This search looks for the biaxial strain in the (001) plane that brings the volume per atom of ZrTiW2C4 (C2/m) to 10.81 Å³, to within 0.02 Å³, using PET-OMAD-S calculations in UPET. The set of permitted settings is limited to 0, +0.8, +1.6 and +2.4 %.

At 0 %, the first run yields 10.69 Å³. It is known that stretching a crystal usually gives it more volume. As the value so far is too low, +1.6 % is the appropriate next setting. It yields 10.92 Å³. From the last two runs, a linear estimate places the target at about +0.83 %. At +0.8 %, the nearest setting available, the result is 10.80 Å³. This is within the tolerance of the target, and the search ends after three runs.

All runs from the steps above are collected in the following table in chronological order.

```
strain (%)	volume per atom (Å³)
0	10.69
1.6	10.92
0.8	10.80
```